The effective electron mass across crystals of space group P3 and the crystal closest to a target

The task: find, among 14 crystals of space group P3, a crystal whose effective electron mass is 0.74 mₑ within 0.02 mₑ. We run PBEsol in VASP 6.6.1, one candidate at a time.

The table shows the minimum direct gap of every candidate, taken from earlier calculations.

| candidate | minimum direct gap (eV) |
|---|---|
| ScGaIn4N6 | 0.9 |
| Li2MgPbAsPO8 | 4.4 |
| SiGeSn2O8 | 2.7 |
| BaLi2MgAsPO8 | 4.3 |
| Si3GeO8 | 4.8 |
| HfSiGe2O8 | 4.3 |
| HfSi2GeO8 | 4.6 |
| TiSi2GeO8 | 4.5 |
| Si3SnO8 | 3.4 |
| SiGePb2O8 | 1.4 |
| SrLi2MgAsPO8 | 4.4 |
| Mg6TeSeS4 | 2.6 |
| YGaIn4N6 | 0.7 |
| CaLi2MgAsPO8 | 4.4 |

Among crystals of space group P3, a larger minimum direct gap has mostly gone with a larger effective electron mass in earlier results. That guides which candidate we try.

For SiGePb2O8, the first candidate, the effective electron mass is 0.52 mₑ.

Too low, which points to a larger minimum direct gap. Mg6TeSeS4, at 2.6 eV, gives 0.23 mₑ.

That run for Mg6TeSeS4 moved away from the target. Minimum direct gap does not settle it by itself, and we carry on. Since that is too low, we choose Si3SnO8, with a larger minimum direct gap of 3.4 eV, and obtain 0.75 mₑ.

That matches the target 0.74 mₑ within the tolerance, so this is the crystal we wanted.